How the strain along [0001] under uniaxial stress was adjusted to set the effective electron mass of B2O3 (P3_121)

Our goal was an effective electron mass of 1.62 mₑ, within 0.01 mₑ, for B2O3 (P3_121). The question was which strain along [0001] under uniaxial stress gave this, and we found out by calculation with r2SCAN in VASP. We restricted ourselves to -3, -1.5, 0, +1.5 and +3 %, because no calculations could be carried out at any other setting.

As a starting point we chose 0 %. The result was 1.60 mₑ.

The value was below the target, but a single run did not show the direction to move in. We tried +3 % next and got 1.55 mₑ.

The last two runs defined a straight line, which met the target at about -1.2 %. We chose -1.5 % as the nearest setting, and it gave 1.62 mₑ.

This met the target of 1.62 mₑ within the tolerance, so we stopped.